# Search over biaxial strain in the (111) plane for a target density of PbSe (rock salt)

The question addressed is at which biaxial strain in the (111) plane the density of PbSe (rock salt) reaches 8.400 g/cm³, within 0.006 g/cm³. This is answered by PBEsol calculations in VASP. The choice of setting is confined to -1.5, -1, -0.5 and 0 %, as runs cannot be performed anywhere else.

A first run was made at -1 %, giving 8.435 g/cm³. It is known that stretching a crystal usually lowers its density. As the current value is too high, -0.5 % is chosen for the next run, and a value of 8.398 g/cm³ is obtained. The tolerance is met, so the search is ended here.